With revPBE in FLEUR MaX-R8.1, the Fermi velocity of 10 crystals of three elements is calculated in turn to find one within 0.200 ×10⁵ m/s of 2.742 ×10⁵ m/s. Relaxation of the structures was done separately, with PBEsol.

Each candidate comes with a known mean atomic mass, listed below.

| candidate | structure | mean atomic mass (u) |
|---|---|---|
| AlFe2Rh | P4/mmm | 60.4 |
| Co2NiRh | P3m1 | 69.9 |
| Al2RhRu | P4/mmm | 64.5 |
| Fe2NiPt | Pmmm | 91.4 |
| Ti2ZnPd | P4/mmm | 66.9 |
| NaCaO2 | P4/mmm | 23.8 |
| VNiSi | half-Heusler | 45.9 |
| Co2NiRu | P4/mmm | 69.4 |
| AgAu2Pt | F-43m | 174.2 |
| TiGa2Ag | P4/mmm | 73.8 |

Among crystals of three elements, a higher mean atomic mass mostly goes with a higher Fermi velocity, according to earlier results. The search uses this.

The first candidate is NaCaO2, with a Fermi velocity of 0.988 ×10⁵ m/s.

That is too low, so a crystal with a higher mean atomic mass comes next: VNiSi, with 45.9 u. It gives 1.427 ×10⁵ m/s.

The value is too low, so Ti2ZnPd is tried next for its higher mean atomic mass of 66.9 u. It gives 2.730 ×10⁵ m/s.

This is the crystal that was looked for, and the search ends.